The aim is to find the biaxial strain in the (100) plane at which the strain normal to the plane of GeSe (Pnma) reaches 0.683 %, to within 0.090 %. This is answered with rVV10 calculations in the unnamed code. It should be borne in mind that the workflow permits runs at -2, -1, +1 and +2 % alone.

At -1 %, the starting point, the result is 0.479 %. The value so far is too low. Since a crystal that is stretched in a plane usually gets thinner across it, the next setting lies on the side this indicates, and -2 % gives 0.917 %. Between the adjacent settings -2 % and -1 % the result crosses 0.683 %, but neither result is within tolerance, so no available setting qualifies. The closest is -1 % (0.479 %). Interpolating linearly between them gives an estimate of about -1.5 %.